**Matching a target surface energy within films that contain indium**

We search among 12 films that contain indium for a crystal with a surface energy of 0.699 J/m², within 0.050 J/m². We calculate the surface energy for one candidate at a time with PBE in VASP 6.6.1. The table below gives the mean nearest-neighbour distance of every candidate from earlier calculations.

| candidate | crystal structure | film | mean nearest-neighbour distance (Å) |
|---|---|---|---|
| AlInAsP(11-20) | R3m | 10.3 Å | 2.4581 |
| AlIn4SbP4(010) | Cm | 8.4 Å | 2.5133 |
| In2Ge2O7(110) | C2/m | 15.9 Å | 1.8427 |
| In2Au(100) | P4/nmm | 7.1 Å | 2.8839 |
| InP(110) | rock salt | 9.8 Å | 2.6879 |
| In2SeS(100) | Pmn2_1 | 4.1 Å | 2.5531 |
| InAgS2(11-20) | R-3m | 7.6 Å | 2.3691 |
| InN(001) | rock salt | 4.7 Å | 2.3194 |
| Al2GaIn2Sb5(100) | Imm2 | 9.1 Å | 2.7211 |
| GaInN2(010) | Pmc2_1 | 11.8 Å | 2.0026 |
| GaInAs2(11-20) | P3m1 | 4.2 Å | 2.4834 |
| ScGaInN3(100) | P2_1/m | 16.7 Å | 2.1413 |

The choice of candidates follows a trend seen in earlier results for films that contain indium. In these, a larger mean nearest-neighbour distance usually comes with a lower surface energy.

We start with AlIn4SbP4(010) and obtain a surface energy of 0.517 J/m². The value falls short of the target. We therefore choose AlInAsP(11-20), whose mean nearest-neighbour distance is smaller at 2.4581 Å, and obtain 0.521 J/m². This is too low, so we turn to a crystal with a smaller mean nearest-neighbour distance: InAgS2(11-20), with a mean nearest-neighbour distance of 2.3691 Å, gives 0.101 J/m². The result for InAgS2(11-20) moves away from the target, against the rule of thumb, so the mean nearest-neighbour distance is not all that counts. We continue the search. To bring the value up, we move to ScGaInN3(100), which has a smaller mean nearest-neighbour distance (2.1413 Å). Its result is 2.296 J/m². From a straight line through the two most recent results, the target corresponds to a mean nearest-neighbour distance of about 2.3070 Å. The closest remaining crystal is InN(001) (2.3194 Å), with a result of 0.731 J/m². With this result inside the tolerance, the search identifies this crystal and concludes after five runs.